Effect of biaxial strain in the (001) plane on the volume per atom of Ge2SnO6 (C2/c)

At which biaxial strain in the (001) plane does the volume per atom of Ge2SnO6 (C2/c) reach 13.50 Å³, within 0.02 Å³? Calculations with PBEsol in the unnamed plane-wave code answer this. Values are available at -0.5, 0, +0.5 and +1 %. Other settings have no entries.

The search begins at +1 %, with a result of 13.56 Å³.

The last value was too high. It is known that stretching a crystal usually gives it more volume. The next run therefore uses 0 %, and the result is 13.36 Å³.

A linear estimate from the last two runs gives about +0.70 %. We run at the nearest setting, +0.5 %, and get 13.46 Å³.

The results for +0.5 % and +1 % lie on either side of 13.50 Å³. No setting lies between them. Neither result is within the tolerance. The best one is +0.5 %, which gives 13.46 Å³. A straight line gives about +0.70 % for the target.